Search for the pressure that gives TaNbO4 (Pmmm) a target volume per atom

At which pressure does TaNbO4 (Pmmm) have a volume per atom of 11.77 Å³? A deviation of up to 0.02 Å³ is accepted. The search uses r2SCAN calculations run in VASP. Only the settings 0, 3, 6 and 9 GPa are available for runs.

The search starts at 6 GPa. The result is 11.53 Å³.

The current value is too low. It is known that pressure lowers the volume per atom. The next setting is chosen on that basis. The run uses 0 GPa. It gives 11.78 Å³.

This value is within the tolerance around the target of 11.77 Å³. The search is complete after two runs.